Our aim was to tune the thickness of a film with (110) faces until the band gap of InAs (zinc blende) came within 0.060 eV of 0.487 eV. All runs were done in GPAW with WC. Before these calculations, the crystal structures had been relaxed with PBE. The runs were limited to 4.4, 8.7, 13.1 and 17.5 Å, so no other settings were available to us.

We started at 8.7 Å and got 0.832 eV. The value is above the target, but from a single run we do not know in which direction to move. A second run at 17.5 Å gives 0.316 eV. Since the results at 8.7 Å and 17.5 Å are on either side of the target, the next run is at 13.1 Å, in between. It gives 0.494 eV. This meets the target of 0.487 eV within the tolerance, which ends the search.